# Crystals that contain scandium: selection by band gap

The band gap of 16 crystals that contain scandium is calculated one by one with rVV10 (Quantum ESPRESSO) until one reaches 1.75 eV within 0.07 eV.

From earlier calculations, volume per atom is already available for each candidate:

```
candidate,volume per atom (Å³)
ScAl2InN4 (P-42m),12.951
Sc3GeSbSe7 (P3m1),25.362
ScInGe2Te5 (P3m1),30.300
ScCuS2 (I-42d),21.428
ScAgS2 (I-42d),24.576
ScGe2SbSe5 (P3m1),25.115
Sc2CuAgS4 (I-4),22.892
ScSn2SbSe5 (P3m1),27.279
Sc2Ge2Se3S2 (P-3m1),23.009
ScGeSnSbSe5 (P3m1),26.187
ScRu (CsCl type),16.749
ScInGe2S5 (P3m1),22.433
ScSn2SbTe5 (P3m1),32.939
ScInN2 (R-3m),12.439
ScGeSnSbTe5 (P3m1),31.732
Sc2TiPbO6 (R32),13.064
```

The choice of candidates relies on earlier results for crystals that contain scandium, in which a larger volume per atom has mostly come with a smaller band gap.

The first candidate, ScGeSnSbSe5, gives 0.50 eV.

To bring the result up, Sc2TiPbO6 is calculated next, with a smaller volume per atom of 13.064 Å³. It gives 1.41 eV.

Below target, so smaller volume per atom next: ScInN2, volume per atom 12.439 Å³, gives 1.78 eV.

This crystal fits. No further candidates checked.